Among 11 crystals of four elements, the aim was to find one with a mean nearest-neighbour distance of 2.132 Å, within 0.030 Å. Each candidate was calculated separately with PBE in VASP. For all candidates, the mean atomic mass was already available, as shown in the table.

```json
[
  {"candidate": "NiPd2RuGe2 (P-4m2)", "mean atomic mass (u)": 86.3},
  {"candidate": "Ba2NaLiAs2 (P-62m)", "mean atomic mass (u)": 75.7},
  {"candidate": "GaCuAsF (I2_12_12_1)", "mean atomic mass (u)": 56.8},
  {"candidate": "MnCrSO (Pm)", "mean atomic mass (u)": 38.7},
  {"candidate": "Nb4WC2N3 (P-6m2)", "mean atomic mass (u)": 62.2},
  {"candidate": "MgSnSeS (R3m)", "mean atomic mass (u)": 63.5},
  {"candidate": "Cd3PbSeS3 (P3m1)", "mean atomic mass (u)": 89.9},
  {"candidate": "ScCo6AsP3 (P-6m2)", "mean atomic mass (u)": 51.5},
  {"candidate": "Ni3Au2Pd2Pt (Fmm2)", "mean atomic mass (u)": 122.2},
  {"candidate": "Y2AlFeO6 (Fm-3m)", "mean atomic mass (u)": 35.7},
  {"candidate": "Al3Ga2InP6 (Cm)", "mean atomic mass (u)": 43.4}
]
```

The choice was guided by earlier results for crystals of four elements, in which a higher mean atomic mass was mostly found together with a larger mean nearest-neighbour distance.

1. For the first candidate, Cd3PbSeS3, the mean nearest-neighbour distance was 2.627 Å.
2. Because the result was too high, the search turned to a lower mean atomic mass. GaCuAsF, with a mean atomic mass of 56.8 u, gave 2.150 Å.

This identified the crystal that had been sought, so no more candidates were checked.